**Adjustment of the change in volume per atom of InCuH2O2 (P-4m2) through the pressure**

Calculations with BLYP, performed in SIESTA, are used to find the pressure that brings the change in volume per atom of InCuH2O2 (P-4m2) to -8.3 % within 0.4 %. Runs are possible at 2, 4, 6 and 8 GPa only, and no other settings were considered.

Starting at 4 GPa, the calculation yields -6.2 %. This value is too high. Since a single run does not show in which direction the setting must be changed, a second calculation is performed at 6 GPa, which gives -8.4 %. The result therefore agrees with the target of -8.3 % within the tolerance, so no further runs were made. In total, two runs were required.